Which of 12 crystals that contain tin has a Young's modulus of 47 GPa, to within 4 GPa? I answer it with LDA in SIESTA 5.4.2, one candidate after another.

The table below lists the mean nearest-neighbour distance of each candidate from earlier calculations.

```json
[
  {"candidate": "SnTeSe", "structure": "P3m1", "mean nearest-neighbour distance (Å)": 2.89},
  {"candidate": "TiSnSe2S2", "structure": "P2/m", "mean nearest-neighbour distance (Å)": 2.51},
  {"candidate": "Au3Sn", "structure": "Cu3Au type", "mean nearest-neighbour distance (Å)": 2.95},
  {"candidate": "CdSnO3", "structure": "R32", "mean nearest-neighbour distance (Å)": 2.11},
  {"candidate": "SiGe4Sn3", "structure": "P-43m", "mean nearest-neighbour distance (Å)": 2.51},
  {"candidate": "SiSnC2", "structure": "P-6m2", "mean nearest-neighbour distance (Å)": 1.95},
  {"candidate": "Zn2SiSnP4", "structure": "I-4", "mean nearest-neighbour distance (Å)": 2.31},
  {"candidate": "MgSn3O4", "structure": "Pmm2", "mean nearest-neighbour distance (Å)": 2.11},
  {"candidate": "SnO", "structure": "P4/nmm", "mean nearest-neighbour distance (Å)": 2.23},
  {"candidate": "Ni3Sn", "structure": "Cu3Au type", "mean nearest-neighbour distance (Å)": 2.58},
  {"candidate": "SnS", "structure": "WC type", "mean nearest-neighbour distance (Å)": 2.88},
  {"candidate": "Ge2Sn3C", "structure": "I-4m2", "mean nearest-neighbour distance (Å)": 2.45}
]
```

For crystals that contain tin, earlier results show the Young's modulus mostly falling as the mean nearest-neighbour distance rises. I use this to pick the next candidate. For SiGe4Sn3, the first candidate, the Young's modulus comes out at 93 GPa. The value is too high. Next is SnS, with a larger mean nearest-neighbour distance of 2.88 Å, and it gives 48 GPa. This lies within the tolerance, so the search ends with this crystal after two runs.